Which of the crystals that contain oxygen has the wanted electronic permittivity

The aim is to find, among 12 crystals that contain oxygen, one with an electronic permittivity of 4.134, within 0.100. Candidates are calculated one by one with PBEsol in VASP 6.6.1. Known values of the minimum direct gap, from earlier calculations:

| candidate | minimum direct gap (eV) |
|---|---|
| ZrWMoO8 (Cm) | 2.80 |
| NaReO4 (I4_1/amd) | 3.95 |
| PbCO3 (Pnma) | 3.33 |
| Ba2YSbO6 (Fm-3m) | 3.90 |
| LiTaO3 (Cmcm) | 3.72 |
| Mg3ZnO4 (P4/mmm) | 3.50 |
| La2SnPbO6 (R-3) | 2.86 |
| ZrGe3O8 (Cmmm) | 1.85 |
| Ba3ZrTi2O9 (P-3m1) | 2.25 |
| SrCaO2 (R-3m) | 3.47 |
| ZnSnBi2O6 (R3) | 3.23 |
| Sr2TiPbO6 (Fm-3m) | 2.00 |

Among crystals that contain oxygen, a larger minimum direct gap has mostly gone with a lower electronic permittivity in earlier results. The choice follows this trend.

1. First: LiTaO3. Result: 3.263.
2. The last result is too low. A smaller minimum direct gap points to PbCO3 (3.33 eV), which gives 4.201.

This crystal meets the target of 4.134, and the search ends after two runs.